# Finding the thickness of a film with (110) faces at which Rb2Se (antifluorite) reaches a target ionisation energy

Here the thickness of a film with (110) faces is varied until the ionisation energy of Rb2Se (antifluorite) comes to 3.328 eV, allowing 0.002 eV either way. Each run is a PBE calculation in CP2K 2026.2. For the structures themselves, a relaxation with r2SCAN was done first, and these calculations start from it. Runs can be set up at 5.7, 11.5, 17.2 and 23 Å, but not at any setting other than these.

The first run, at 11.5 Å, gives 3.288 eV. Too low so far. To see which way the value moves, a second run at 17.2 Å is needed, and it gives 3.324 eV. The last step went the right way but not far enough, so the next run is at 23 Å, further on. It gives 3.329 eV. That is within tolerance of the target, so the search stops here.